Among 12 crystals of three elements, a density of 5.288 g/cm³, within 0.100 g/cm³, is sought. Each candidate is calculated in turn with LDA in CP2K 2026.2.

For all candidates the mean atomic mass is known and listed below.

```
candidate  structure  mean atomic mass (u)
LaSF          P4/nmm                    63
Al2CoCu       P4/mmm                    44
CsInSe2       I4/mcm                   101
In3P2N         I-4m2                    70
GaInTe2       P4/mmm                   110
AlGa3P4        P-43m                    45
ScAlN2          R-3m                    25
Si7Ge3Sn2         Cm                    54
Zn4Se3S        Pm-3m                    66
TiSiO4         F-43m                    23
Cr3GaN         Pm-3m                    48
ZrAlC2        P4/mmm                    36
```

Within crystals of three elements, earlier results show mean atomic mass and density mostly rising together, a higher mean atomic mass with a higher density. This guides the search.

The first candidate is In3P2N, with a density of 5.467 g/cm³.

This is too high, so the next candidate has a lower mean atomic mass: Zn4Se3S, with 66 u. It gives 6.362 g/cm³.

Contrary to the rule of thumb, the result for Zn4Se3S moved away from the target, which shows that mean atomic mass is not all that counts. Being above the target, this points to a crystal with a lower mean atomic mass, and Cr3GaN, at 48 u, yields 7.569 g/cm³.

The result for Cr3GaN moved away from the target, against the rule of thumb, so mean atomic mass is not all that counts. Since the result lies above the target, I pick TiSiO4, whose mean atomic mass is lower at 23 u. It gives 1.928 g/cm³.

Drawing a straight line through the two most recent results points to a mean atomic mass of roughly 38 u. Among the candidates left, ZrAlC2 lies closest, at 36 u, and its calculation returned 5.283 g/cm³.

That is close enough to the target, and this crystal is the one looked for.